We want to find the biaxial strain in the (0001) plane at which MoC (WC type) has a Fermi velocity of 6.19 ×10⁵ m/s, give or take 0.01 ×10⁵ m/s. To get there, we run HSE06 in the unnamed code. The geometries come from an earlier relaxation with r2SCAN. We can only run it at -0.75, 0, +0.75 and +1.5 %, so those are the settings to pick from.

Starting at 0 %, we get 6.28 ×10⁵ m/s.

We're over the target. To see which way things go, we try -0.75 %, and that gives 6.34 ×10⁵ m/s.

The last step went the wrong way, so we try +1.5 %, on the other side. It gives 6.15 ×10⁵ m/s.

The linear estimate from the last two runs puts the target at about +1.03 %. At +0.75 %, the nearest option, we get 6.21 ×10⁵ m/s.

So the search ends without a match. The settings +0.75 % and +1.5 % sit next to each other and bracket 6.19 ×10⁵ m/s, yet both miss the tolerance. The best we have is +0.75 % with 6.21 ×10⁵ m/s, and interpolating linearly puts the target at roughly +1.00 %.